Searching crystals of space group P-4m2 for a target band gap

We search 10 crystals of space group P-4m2 for one with a band gap of 2.2 eV within 0.1 eV, calculating the band gap with LDA in GPAW 26.7.0 for one candidate at a time. We collect the mean nearest-neighbour distance of the candidates, taken from earlier calculations, in the following table.

```
candidate,mean nearest-neighbour distance (Å)
Si7Ge,2.35
Hg2SeS,2.56
TaAlO4,1.89
GaInBi2,2.76
Be2SeS,2.12
Si7C,2.20
SiPbC2,1.99
WSiC2,1.93
CdZnS2,2.35
Mg2NiAgSb2,2.62
```

Earlier results for crystals of space group P-4m2 show that those with a larger mean nearest-neighbour distance mostly have a smaller band gap, and this trend guides the choice among the candidates.

1. A first calculation for CdZnS2 gives 1.4 eV.
2. This is too low, so we turn to a crystal with a smaller mean nearest-neighbour distance: Be2SeS, with 2.12 Å, gives 2.2 eV.

This crystal is the one sought, and the search ends.